Finding the pressure that gives KAgIBr (R3m) the wanted lattice parameter c

The question here is at which pressure the lattice parameter c of KAgIBr (R3m) reaches 21.777 Å, within 0.030 Å. I answer it with calculations using PBE in VASP. Runs are possible only at the following settings: 0, 0.5, 1 and 1.5 GPa.

The first run, at 0 GPa, gives 22.160 Å.

The value so far is too high. Since pressure usually shortens the lattice parameters, the next run moves to 1 GPa, which gives 21.792 Å.

This meets the target of 21.777 Å within the tolerance, which ends the search.